Determination of the pressure at which Ni2PtSi2Ge (Pmm2) attains a prescribed volume per atom

The pressure at which the volume per atom of Ni2PtSi2Ge (Pmm2) attains 12.314 Å³, to within 0.090 Å³, is to be determined. For this purpose, calculations are carried out with r2SCAN using the unnamed code. The settings open to calculation are restricted to 0, 4, 8 and 16 GPa.

The starting point is 0 GPa, for which 13.084 Å³ is found.

Because the current result is too high and pressure lowers the volume per atom, the search proceeds to 4 GPa. The value found there is 12.783 Å³.

A linear estimate from the last two runs places the target at about 10.2 GPa. The run is therefore made at 8 GPa, the nearest available setting, and yields 12.520 Å³.

The target has been approached but not reached, and the next run is accordingly made further on, at 16 GPa. The result is 12.069 Å³.

Although the results for the neighbouring settings 8 GPa and 16 GPa lie on either side of the target of 12.314 Å³, both fall outside the tolerance. The best available result is therefore that for 8 GPa, namely 12.520 Å³. If the result is assumed to vary linearly between 8 GPa and 16 GPa, the target corresponds to about 11.7 GPa.